# Finding the pressure that gives As2Se3 (C2/m) a set band gap

We calculate the band gap of As2Se3 (C2/m) with GLLB-SC in GPAW at several values of the pressure until it equals 1.060 eV within 0.020 eV. The geometries come from an earlier relaxation with HSE06+D3. Runs are possible only at 0, 1.5, 3 and 4.5 GPa.

Start at 0 GPa, which gives 1.115 eV. Since the first run, at an end setting, already gave a value that is too high, only one side is left. Next: 3 GPa, giving 0.900 eV. Bracketed by 0 GPa and 3 GPa, the target is sought at 1.5 GPa, which gives 1.047 eV. This lies within the tolerance. Done after three runs. By interpolation, exactly 1.060 eV corresponds to about 1.21 GPa.